The search covers 11 crystals of space group I-4, looking for a band gap of 1.07 eV with a tolerance of 0.10 eV. Each candidate is calculated separately with PBEsol in the unnamed code. For each candidate, the volume per atom is known from earlier calculations and appears in the following table.

```
candidate   volume per atom (Å³)
SiSnPb2P4                   23.8
MgCdPb2P4                   26.4
Mg4SiGeO8                   11.6
ScNbS4                      26.9
TaWSi2C4                    11.8
ZnAu2SnSe4                  25.5
LiH2N                        7.7
ZnAl2Se4                    23.5
AlGaAu2S4                   20.6
YScV2O8                     10.9
Cd2SiGeN4                   12.3
```

Within crystals of space group I-4, those with a larger volume per atom have mostly shown a smaller band gap in earlier results, and the selection follows this rule.

LiH2N comes first and gives 3.26 eV.

A value that is too high calls for a larger volume per atom, so AlGaAu2S4, whose volume per atom is 20.6 Å³, is calculated next, giving 0.30 eV.

The value is too low, which points to a smaller volume per atom. The next candidate, Cd2SiGeN4 at 12.3 Å³, gives 1.31 eV.

At this point the search is closed without a result. Its guiding rule and the values obtained so far require volume per atom between 12.3 Å³ and 20.6 Å³. The untried candidates all lie outside this window. The nearest computed value was Cd2SiGeN4's, at 1.31 eV.